Task: find the biaxial strain in the (0001) plane at which the mean nearest-neighbour distance of HfMo3N4 (P-3m1) reaches 2.157 Å, within 0.002 Å. Each trial is a PBE calculation in VASP. Keep in mind that calculations are possible at -4.5, -3, -1.5 and 0 % only.

The first run, at 0 %, gives 2.199 Å.
So far the result is too high, and it is known that stretching a crystal usually moves its atoms apart. The search therefore continues with -1.5 % and obtains 2.184 Å.
Taking a straight line through the last two points, the target falls at about -4.2 %. Running at the nearest setting, -4.5 %, gives 2.158 Å.
That is close enough to 2.157 Å to lie within the tolerance, so the search stops after three runs.